Calculations with PBEsol in VASP are used to determine the share of Na replaced by Li at which NaH (rock salt) has a lattice parameter a of 4.613 Å, to within 0.040 Å. Calculations are available only at the following settings: 0, 25, 50, 75 and 100 %.

At 100 %, the initial run returns 3.976 Å.

With the extreme setting already giving too low a value, the search can only proceed in one direction. The next run therefore uses 50 %, and the value it gives is 4.461 Å.

A linear estimate from the last two results places the target near 34 %. We therefore run at 25 %, the closest available setting, and obtain 4.637 Å.

That result is close enough to the target, so no further runs are needed. In total the search took three runs.

All runs mentioned in this section appear in the table below, listed chronologically.

```
share replaced (%),a (Å)
100,3.976
50,4.461
25,4.637
```